A density of states near the Fermi level of 0.91 states/eV per atom, to within 0.03 states/eV per atom, is sought among 13 crystals that contain cobalt. Each candidate in turn is calculated with PBEsol in Quantum ESPRESSO 7.5. Each candidate is listed below together with its mean atomic mass, which is already known.

| candidate | mean atomic mass (u) |
|---|---|
| Li2MnCoO4 (I-4m2) | 23.97 |
| CdCoO2 (P4/mmm) | 50.84 |
| CoPdSi2 (P4/mmm) | 55.38 |
| Co2Ir2Ru (I4/mmm) | 120.68 |
| GaCoO3 (cubic perovskite) | 35.33 |
| CoNiRuSi6 (P3m1) | 43.02 |
| AlCoPtRu2 (I4mm) | 96.63 |
| AlGaCoPd (P4mm) | 65.51 |
| Mn2ZnCoGe2 (P-6m2) | 63.24 |
| BaHfCoO4 (I4mm) | 62.68 |
| FeCo2Pd2 (R3m) | 77.31 |
| CoIr2Ru3 (P-3m1) | 124.43 |
| Al4CoNi3 (Pmmm) | 42.87 |

Previous work on crystals that contain cobalt shows that a higher mean atomic mass usually goes with a higher density of states near the Fermi level. Within crystals that contain cobalt, this serves as a guide when choosing which candidate to calculate.

The first candidate is AlGaCoPd, with a density of states near the Fermi level of 0.47 states/eV per atom. This is too low, so the next candidate has a higher mean atomic mass: AlCoPtRu2, with 96.63 u. It gives 1.23 states/eV per atom. A linear estimate based on the last two results puts the required mean atomic mass at about 83.53 u. The nearest candidate left is FeCo2Pd2, with 77.31 u, and the calculation gives 0.96 states/eV per atom. Summary of the unsuccessful search: according to the rule used and the results to date, the required mean atomic mass lies between 65.51 u and 77.31 u. No candidate left untried falls in that range. Closest value: 0.96 states/eV per atom, obtained for FeCo2Pd2.